Which of 11 crystals that contain antimony has a band gap of 0.61 eV, within 0.03 eV? We calculate the band gap with PBEsol in the unnamed code, one candidate at a time. We already know the mean atomic mass of every candidate, as the table shows.

```
candidate              mean atomic mass (u)
ZnSiSb2 (I-42d)                          84
In6BSb7 (R3)                            111
ZnSiSbAs (I2_12_12_1)                    73
SrMgCdBiSb (P3m1)                       111
Li2InSbSe4 (I-4m2)                       71
In2SbAs (Pmn2_1)                        107
Sr2Mg3CdBi2Sb2 (Cm)                     102
Cd2BiSbO6 (R3)                           65
Ga2In5Sb7 (R3m)                         112
AlInSbAs (P3m1)                          85
LiYRhSb (F-43m)                          80
```

Among crystals that contain antimony, a higher mean atomic mass mostly goes with a smaller band gap, according to earlier results. This guides our next pick.

First we calculate Cd2BiSbO6, which gives a band gap of 1.66 eV. We need a lower value, so we choose Sr2Mg3CdBi2Sb2, with a higher mean atomic mass of 102 u. Its result is 0.62 eV. That value matches the target, 0.61 eV, and the search ends after two runs.